Searching crystals that contain germanium for a set effective electron mass

Of 8 crystals that contain germanium, we looked for one with an effective electron mass of 0.236 mₑ to within 0.005 mₑ, calculating the effective electron mass with PBE+D3 in SIESTA for one candidate at a time. Before these calculations, the crystal structures were relaxed with PBEsol. The band gap of each candidate was known from earlier calculations:

| candidate | structure | band gap (eV) |
|---|---|---|
| Li2ZnGeO4 | C2/m | 2.6 |
| SiGe2SnO8 | Immm | 1.8 |
| In2SiGeO7 | Cm | 2.4 |
| Ge3SnO8 | Immm | 1.0 |
| Ge2SiN4 | P2_1/m | 2.8 |
| Mg2SiGeN4 | P2_1 | 3.5 |
| Ga4GeO8 | C2/m | 2.2 |
| Si2GeSn3N8 | Pm | 1.3 |

The choice was guided by earlier results for crystals that contain germanium: a larger band gap mostly went with a larger effective electron mass.

First, Li2ZnGeO4 was calculated and gave 0.399 mₑ. The result was above the target, so Ge3SnO8 came next, at a smaller band gap of 1.0 eV. It gave 0.198 mₑ. A straight line through the last two results put the target at a band gap of about 1.3 eV. Of those left, Si2GeSn3N8 came nearest, at 1.3 eV, and gave 0.236 mₑ. It met the target of 0.236 mₑ, so no further crystals were examined.